Looking among 17 crystals of three elements for a band gap of 2.4 eV within 0.2 eV. Band gap is calculated for one candidate at a time, with PBE0 in VASP 6.6.1. Relaxation of the structures was done earlier, with r2SCAN+D3(BJ). Known mean atomic mass of the candidates:

```
candidate  structure  mean atomic mass (u)
ScB5N6         P-62m                    15
MgTiS3          P4mm                    34
ScInS3          P3m1                    51
ScInTe3         P3m1                   109
Bi5SbS9           Cm                    97
ScHO2           R-3m                    19
CuAs2O4     P4_2/mbc                    40
MgTiSe3         P4mm                    62
AlB3N4          Imm2                    14
ScHO2         Cmc2_1                    19
ScHO2           Pnma                    19
InB5N6         P-62m                    21
Mo4Se7S           Pm                    81
ZrSnS4          P2/m                    56
CuSe2O5         C2/c                    38
NbCl3O      P4_2/mnm                    43
ZrHfCl8           P2                    55
```

Earlier results for crystals of three elements show that those with a higher mean atomic mass mostly have a smaller band gap. This guides the choice. First candidate: ScHO2 (Cmc2_1), band gap 7.1 eV. To bring the result down, Bi5SbS9 was tried, having a higher mean atomic mass of 97 u. It gives 1.8 eV. By a straight line through the last two points, the target lies near 88 u in mean atomic mass. Mo4Se7S (81 u) is nearest and gives 2.0 eV. Linear estimate from the last two results: mean atomic mass about 49 u. Closest remaining is ScInS3, at 51 u, giving 3.1 eV. The last two results, joined by a straight line, reach the target at a mean atomic mass of approximately 70 u. The next candidate is therefore MgTiSe3 (62 u), giving 2.4 eV. It is within tolerance, so this is the crystal sought.